## Finding a target lattice parameter a among crystals of space group I4mm that contain nitrogen

The target is a lattice parameter a of 2.999 Å, with a tolerance of 0.010 Å. The candidates are 13 crystals of space group I4mm that contain nitrogen. The lattice parameter a comes from PET-MAD-S 1.6 calculations in UPET 0.3.1, one crystal at a time.

For all candidates, the mean atomic mass is known in advance. It is listed here.

| candidate | mean atomic mass (u) |
|---|---|
| Zr2Nb3C2N3 | 52.72 |
| ZrHf2Nb2N5 | 70.41 |
| Ti2VC2N | 30.78 |
| Sc4Al2GaN7 | 28.68 |
| ScAlGaN3 | 30.61 |
| Zr4Hf3C2N5 | 71.03 |
| Zr3Hf3TiN7 | 68.22 |
| YSc2In2N5 | 47.85 |
| YSc2Ga2N5 | 38.83 |
| ZrHfNbN3 | 67.44 |
| Sc4Al2InN7 | 31.90 |
| YSc2Al2N5 | 30.28 |
| Zr3HfIn4N8 | 63.97 |

For crystals of space group I4mm that contain nitrogen, the mean atomic mass and the lattice parameter a mostly rise together. Earlier results show this. The choice of the next candidate follows it. First candidate: YSc2Ga2N5, with a lattice parameter a of 3.173 Å. Above the target. The search turns to Ti2VC2N, whose mean atomic mass is 30.78 u, a lower value. Its result is 3.000 Å. This crystal is the one sought. The search ends.